This search aimed to find, among 9 crystals of space group R-3c, one whose density came within 0.200 g/cm³ of 7.807 g/cm³. Each candidate was calculated in turn with LDA using VASP. For all candidates, the mean atomic mass had already been established. It is listed below.

```
candidate  mean atomic mass (u)
Ga2O3                      37.5
Cu2Cl3                     46.7
Na2Cl3                     30.5
Ba3W2O9                    66.0
ScF3                       25.5
Fe2O3                      31.9
Sr3Te2O9                   47.3
LaCoO3                     49.2
NbCuO3                     40.9
```

Earlier results for crystals of space group R-3c showed that those with a higher mean atomic mass mostly had a higher density, and this guided the choice of candidates. The first candidate was Na2Cl3, whose density came out as 2.334 g/cm³. The value fell short of the target, and LaCoO3, whose mean atomic mass of 49.2 u was higher, was calculated next. It gave 7.767 g/cm³. With 7.767 g/cm³, LaCoO3 met the target, and the search ended after two runs.